### Finding the right pressure for a chosen mean nearest-neighbour distance in GaInP2 (R3m)

We look for the pressure that gives GaInP2 (R3m) a mean nearest-neighbour distance of 2.390 Å, within 0.002 Å. Each run is a PET-OMat-S+D3(BJ) calculation in UPET. Runs were possible at a fixed set of settings only. These were 0, 1.5, 3 and 4.5 GPa.

The search begins at 4.5 GPa, with a result of 2.363 Å.

It is known that pressure usually brings the atoms closer together. With the value too low, the search turns to 1.5 GPa. The result there is 2.390 Å.

The value is within the tolerance. No further runs are needed.